How we set the strain normal to the plane of Ti2VSi3 (Amm2) by changing the biaxial strain in the (010) plane

What we set out to find was the biaxial strain in the (010) plane that brought the strain normal to the plane of Ti2VSi3 (Amm2) to -0.9 % within 0.1 %, using r2SCAN calculations in VASP. Only the settings -1, -0.5, +0.5 and +1 % are admissible for the calculations.

We opened with a run at -0.5 %. It returned 0.5 %. At this point the value was too high. We knew that a crystal that is stretched in a plane usually gets thinner across it, so we moved to +0.5 %, which gave -0.4 %. We drew a straight line through the last two points, which hit the target near +1.06 %. We ran at +1 %, the closest setting we had, and got -0.9 %. That landed within the tolerance, which ended the search.